At which biaxial strain in the (010) plane does the mean nearest-neighbour distance of Na2SiO3 (Cmc2_1) reach 1.8603 Å, within 0.0002 Å? Calculations with WC in SIESTA 5.4.2 answer this. Calculations are available only at the following settings: -1, 0, +1 and +2 %.

At 0 %, the first calculation gives 1.8555 Å. The value so far is too low. Since stretching a crystal usually moves its atoms apart, the next setting should lie on the side this indicates, so we try +1 %. It gives 1.8599 Å.

The direction was right, but the step was too small. A run further on, at +2 %, gives 1.8610 Å. No available setting meets the target. The neighbouring settings +1 % and +2 % give results on either side of 1.8603 Å, yet both fall outside the tolerance. The nearest is +1 %, with 1.8599 Å, and linear interpolation between the two places the target at about +1.4 %.

To summarize, the table that follows gives each run in turn, in the order in which they were made.

\begin{tabular}{lr}
\hline
strain (\%) & mean nearest-neighbour distance (Å) \\
\hline
0 & 1.8555 \\
1 & 1.8599 \\
2 & 1.8610 \\
\hline
\end{tabular}